The task is to identify which of 10 crystals of space group C2/m has a formation energy of −1.442 eV/atom, within 0.090 eV/atom. The formation energy is calculated for one candidate at a time with AM05 in SIESTA 5.4.2. The following table summarises the mean nearest-neighbour distance of the candidates, taken from earlier calculations.

\begin{tabular}{lr}
\hline
candidate & mean nearest-neighbour distance (Å) \\
\hline
Hf5As5O2 & 2.3830 \\
AlIn2Cu3O6 & 1.9028 \\
Hf5N5O2 & 2.1566 \\
Ge4Te2SeS & 2.8041 \\
Ta2W3 & 2.7469 \\
Zn4Te2SeS & 2.6154 \\
Hf5P5O2 & 2.3314 \\
Sn4Te2SeS & 2.9955 \\
Na3In2Cl5 & 2.8691 \\
LaMg2NbO6 & 2.0216 \\
\hline
\end{tabular}

Earlier results for crystals of space group C2/m show that those with a larger mean nearest-neighbour distance mostly have a higher formation energy. This guides the choice of the next candidate.

The search begins with Ge4Te2SeS. Its formation energy is calculated as −0.184 eV/atom. To lower the result, the next crystal has a smaller mean nearest-neighbour distance: Hf5As5O2, at 2.3830 Å. Its calculation gives −1.406 eV/atom. This is the crystal in question, and no further candidates are examined.